## Solving for biaxial strain in the (010) plane at a prescribed density of In4AsN3 (Amm2)

Target: a density of 6.30 g/cm³ within 0.01 g/cm³ for In4AsN3 (Amm2). Variable: biaxial strain in the (010) plane. Calculations: PBE, Quantum ESPRESSO 7.5. Restriction: the setting is limited to -2, -1, 0, +1 and +2 %.

Starting at +2 %: 6.15 g/cm³. The value so far is too low. Since stretching a crystal usually lowers its density, the next setting is +1 %, on the side this indicates. It gives 6.22 g/cm³.

The last two runs, joined by a straight line, put the target near -0.1 %. Run at 0 %, the closest available: 6.30 g/cm³. The target is 6.30 g/cm³, and this result is within the tolerance. Total: three runs.